## Searching among bismuth-doped crystals for a crystal with a chosen change in volume per atom

Among 12 bismuth-doped crystals, one with a change in volume per atom of 1.20 % within 0.10 % is sought. The calculations use MACE-MPA-0 in MACE, one candidate at a time. Earlier calculations already provide distance to the site's neighbours for all candidates, summarised in this table.

| candidate | crystal structure | defect | mean distance to neighbours (Å) |
|---|---|---|---|
| GeSn3O8 | Pmmm | Bi-doped, cell of 24 atoms | 2.20 |
| TiO2 | I4_1/amd | Bi-doped, cell of 30 atoms | 2.23 |
| Si3SnO8 | Immm | Bi-doped, cell of 48 atoms | 2.09 |
| Cd4TeSe3 | P4/mmm | Bi-doped, cell of 32 atoms | 3.00 |
| Sn2PbTeSe2 | P2_1 | Bi-doped, cell of 24 atoms | 3.12 |
| ZrTaNb2N4 | P3m1 | Bi-doped, −2.4% biaxial strain in the (0001) plane, cell of 32 atoms | 2.35 |
| InP | rock salt | Bi-doped, cell of 32 atoms | 2.83 |
| Ti2CdNiO6 | R3 | Bi-doped, cell of 40 atoms | 2.35 |
| MgZnCd2Te4 | Amm2 | Bi-doped, cell of 32 atoms | 2.82 |
| In2CdSnAs4 | I-42m | Bi-doped, cell of 32 atoms | 2.80 |
| Si5Ge6Sn | P3m1 | Bi-doped, cell of 48 atoms | 2.67 |
| Be4Te3Se | P-43m | Bi-doped, cell of 32 atoms | 2.47 |

Guiding the choice is a rule from earlier results for bismuth-doped crystals: as distance to the site's neighbours rises, change in volume per atom mostly falls.

The search begins with Bi-doped MgZnCd2Te4, which gives 0.63 %. The value lies below the target. A candidate with a smaller distance to the site's neighbours is needed. Bi-doped In2CdSnAs4, at 2.80 Å, gives 1.26 %. This crystal is the one that was looked for, and the search ends here.